## Screening crystals of four elements by mean nearest-neighbour distance

Among 11 crystals of four elements, one with a mean nearest-neighbour distance of 2.370 Å is sought, within 0.020 Å. The candidates are calculated one by one with PBEsol in Quantum ESPRESSO.

For every candidate, the mean atomic mass is already available. The list follows.

```json
[
  {"candidate": "Mg4Si3GeSe12", "structure": "R3", "mean atomic mass (u)": 60},
  {"candidate": "In4BiSbP2", "structure": "Cm", "mean atomic mass (u)": 106},
  {"candidate": "Hf2Ti3NbN6", "structure": "C2/m", "mean atomic mass (u)": 56},
  {"candidate": "AlCd2CuSe4", "structure": "I-4", "mean atomic mass (u)": 79},
  {"candidate": "La2FeCoSi2", "structure": "P-4m2", "mean atomic mass (u)": 75},
  {"candidate": "TiWPS", "structure": "P-6m2", "mean atomic mass (u)": 74},
  {"candidate": "Fe2GeSeS2", "structure": "Pc", "mean atomic mass (u)": 55},
  {"candidate": "MgZn8CdSe10", "structure": "Pm", "mean atomic mass (u)": 72},
  {"candidate": "CaZnW2O8", "structure": "P2", "mean atomic mass (u)": 50},
  {"candidate": "Al2GaInP4", "structure": "I-42m", "mean atomic mass (u)": 45},
  {"candidate": "La2ScAlS6", "structure": "P4/mmm", "mean atomic mass (u)": 54}
]
```

Earlier results for crystals of four elements show a trend. Those with a higher mean atomic mass mostly have a larger mean nearest-neighbour distance. This trend guides the choice of candidates.

1. Candidate one is La2ScAlS6. Its calculated mean nearest-neighbour distance is 2.518 Å.
2. The result is above the target. The next candidate should have a lower mean atomic mass. That is Al2GaInP4, at 45 u, which gives 2.382 Å.

This crystal is the one that was searched for.